### Finding the share of Hf replaced by Zr that gives HfC (rock salt) the volume per atom I want

The question is at which share of Hf replaced by Zr the volume per atom of HfC (rock salt) reaches 12.61 Å³, within 0.03 Å³, and r2SCAN calculations in the unnamed code are used to find it. The calculations can only be done at 0, 25, 50, 75 and 100 %, not at values in between.

A first calculation at 50 % comes out at 12.78 Å³. That is higher than wanted. To find out in which direction to move, a second run was done at 25 %, with the result 12.63 Å³. This is close enough to the target of 12.61 Å³, and the search ends after two runs.